Using PBE+D3(BJ) in VASP 6.6.1, we search for the biaxial strain in the (001) plane at which the mean nearest-neighbour distance of SnO (P4/nmm) lies within 0.002 Å of 2.268 Å. Runs are available only at -2.4, -1.2, 0, +1.2 and +2.4 %, and no intermediate settings may be used.

Starting at 0 %, we find 2.243 Å. At this stage the value is too low. It is known that stretching a crystal usually moves its atoms apart, and so the setting +1.2 % should bring the value closer to the target. The run gives 2.255 Å.

The straight line through the two latest runs meets the target at about +2.5 %. Taking the nearest available setting, +2.4 %, we find 2.267 Å. This falls within the tolerance, and with it the search ends after three runs in all.

The table below lists all the runs described above, in the order in which they were made.

```
strain (%)  mean nearest-neighbour distance (Å)
0                                         2.243
1.2                                       2.255
2.4                                       2.267
```